# Finding a given elastic constant C11 among crystals of space group P-62m

The task is to find, among 15 crystals of space group P-62m, one with an elastic constant C11 of 265.5 GPa, within 10.0 GPa. Candidates are calculated one by one with PET-OMAD-S in UPET 0.3.1.

For each candidate, the volume per atom is known from earlier calculations. The table shows these values.

```json
[
  {"candidate": "BaF2", "volume per atom (Å³)": 17.4},
  {"candidate": "Mg4PI5", "volume per atom (Å³)": 34.0},
  {"candidate": "CsKS2", "volume per atom (Å³)": 34.2},
  {"candidate": "PdMoGe", "volume per atom (Å³)": 14.8},
  {"candidate": "NaCaP", "volume per atom (Å³)": 22.2},
  {"candidate": "Re3As2S3", "volume per atom (Å³)": 15.7},
  {"candidate": "HfMoSi", "volume per atom (Å³)": 16.1},
  {"candidate": "Re3Bi2S3", "volume per atom (Å³)": 19.0},
  {"candidate": "YGaGe", "volume per atom (Å³)": 20.2},
  {"candidate": "Mg4PCl5", "volume per atom (Å³)": 24.1},
  {"candidate": "Ti6Ga2B", "volume per atom (Å³)": 14.9},
  {"candidate": "Mg4PBr5", "volume per atom (Å³)": 27.9},
  {"candidate": "Pt6Si2Ge", "volume per atom (Å³)": 14.6},
  {"candidate": "CaHgAs", "volume per atom (Å³)": 23.3},
  {"candidate": "Re3S3N2", "volume per atom (Å³)": 12.4}
]
```

The choice is guided by earlier results. For crystals of space group P-62m, a larger volume per atom mostly means a lower elastic constant C11. The first candidate is Re3As2S3. Its elastic constant C11 comes out at 326.6 GPa. Too high. Next comes Re3Bi2S3, whose volume per atom is larger at 19.0 Å³. Its result is 271.4 GPa. Its result lies within the tolerance of the target value, 265.5 GPa. This crystal is the one sought.